Selecting among crystals of space group R3m that contain nitrogen by basal-plane product of resistivity and mean free path

Using r2SCAN in the unnamed code, we calculate the basal-plane product of resistivity and mean free path of 10 crystals of space group R3m that contain nitrogen one by one until we find a value within 0.2 ×10⁻¹⁶ Ω m² of 11.1 ×10⁻¹⁶ Ω m². The table below lists the Fermi velocity of each candidate, taken from earlier calculations.

```
candidate  mean Fermi velocity (×10⁵ m/s)
VWCN                                 4.69
ZrTiCN                               6.77
TiNbCN                               6.46
TiVCN                                4.34
VWN                                  3.24
Hf2CN                                5.54
TaMoN                                3.69
TaNbCN                               8.19
HfTiCN                               6.74
TiTaCN                               6.75
```

In earlier results for crystals of space group R3m that contain nitrogen, candidates with a higher Fermi velocity mostly showed a smaller basal-plane product of resistivity and mean free path. That trend guides the selection here.

The first candidate is TiTaCN, and its basal-plane product of resistivity and mean free path comes out at 7.0 ×10⁻¹⁶ Ω m². That is below the target, so the next candidate should have a lower Fermi velocity: VWCN, whose Fermi velocity is 4.69 ×10⁵ m/s. It gives 6.9 ×10⁻¹⁶ Ω m². The result for VWCN moved away from the target, against the rule of thumb, so Fermi velocity is not all that counts. The search continues. Since the value is too low, the next choice is TaMoN, whose Fermi velocity of 3.69 ×10⁵ m/s is lower. It yields 10.6 ×10⁻¹⁶ Ω m². The last two results, joined by a straight line, indicate a Fermi velocity of about 3.55 ×10⁵ m/s. The next candidate is therefore VWN, whose Fermi velocity of 3.24 ×10⁵ m/s is closest, and the calculation gives 11.1 ×10⁻¹⁶ Ω m². That meets the requirement, and this crystal is the one the search was after. The search took four runs.